## Control of lattice parameter a in Y2Sc3AlN6 (C2/m) by pressure

This section searches for the pressure that gives Y2Sc3AlN6 (C2/m) a lattice parameter a of 5.52 Å, with a tolerance of 0.01 Å. All runs use MACE-MPA-0, as implemented in MACE 0.3.16. The available settings are limited to 0, 5, 10 and 15 GPa.

The first run, at 0 GPa, gives 5.67 Å. It is known that pressure usually shortens the lattice parameters. With the value so far too high, the search moves to 10 GPa, which yields 5.57 Å. A straight line through the two latest runs meets the target at roughly 15.0 GPa. The next run is therefore at 15 GPa, the nearest available setting, giving 5.52 Å. This meets the target of 5.52 Å within the tolerance, and no further runs are needed.

The following table collects every run described above, ordered as they were carried out.

```
pressure (GPa)  a (Å)
0                5.67
10               5.57
15               5.52
```